At which biaxial strain in the (001) plane does the mean nearest-neighbour distance of Cu2NF (P-4m2) reach 1.9553 Å, within 0.0004 Å? We answer this with calculations using PBE in VASP 6.6.1. The calculations can be done only at -2.4, -1.6, -0.8 and 0 %.

We begin with -2.4 %. This gives 1.9529 Å.

The result so far is too low. We know that stretching a crystal usually moves its atoms apart. So the next run uses -1.6 %. It gives 1.9554 Å.

This value is close enough to the target. No further runs are needed.

An interpolation between the runs puts exactly 1.9553 Å at about -1.632 %.